Lattice parameter a of Pt2Si (P-62m) as a function of share of Si replaced by Ge

We look for the share of Si replaced by Ge that brings the lattice parameter a of Pt2Si (P-62m) to 6.5282 Å (tolerance 0.0010 Å), calculating with PBEsol in the unnamed plane-wave code. Only the settings 0, 5.56, 11.11 and 16.67 % are available for runs.

We start at 5.56 % and obtain 6.5098 Å. This falls short of the target. A run at 16.67 % is needed to see which way to go, and it yields 6.5275 Å. That is close enough to the target of 6.5282 Å, and no further runs are needed.